## The formation energy of crystals that contain titanium and the search for a prescribed value

The aim is to identify, among 12 crystals that contain titanium, one with a formation energy of -0.40 eV/atom within 0.10 eV/atom. The candidates are calculated one after the other with PBEsol in VASP 6.6.1.

Values of the mean nearest-neighbour distance are available from earlier calculations for all candidates and are summarised in the following table.

```
candidate,structure,mean nearest-neighbour distance (Å)
Hf5TiN6,C2/m,2.2176
ZrHf2Ti2N5,Imm2,2.1665
Zr2TiGeO8,C222,1.9457
Ti2MoCN2,P3m1,2.1016
Ti2Ni2SiGe,Pmn2_1,2.3952
TiRuBi2O6,R-3,2.0576
Ba2TiMnO6,Fm-3m,2.1047
Zr2TiC3,P-3m1,2.2628
Ti5MoC6,C2/m,2.1398
TiTaSi4,C2/m,2.4920
CaTiO3,P4mm,1.9748
TiFePd6,P4/mmm,2.7181
```

Earlier results for crystals that contain titanium show that those with a larger mean nearest-neighbour distance mostly have a higher formation energy. This is used to guide the choice of candidates.

As the first candidate, Ti2Ni2SiGe is taken. Its formation energy comes out as -0.83 eV/atom.

A crystal with a larger mean nearest-neighbour distance is needed because the last value is too low. The choice falls on TiTaSi4 (mean nearest-neighbour distance 2.4920 Å), which gives -0.52 eV/atom.

This result is too low, so a crystal with a larger mean nearest-neighbour distance is taken next: TiFePd6, with a mean nearest-neighbour distance of 2.7181 Å. It gives -0.38 eV/atom.

This crystal meets the target of -0.40 eV/atom within the tolerance and is thus the one that was sought. The search required three runs.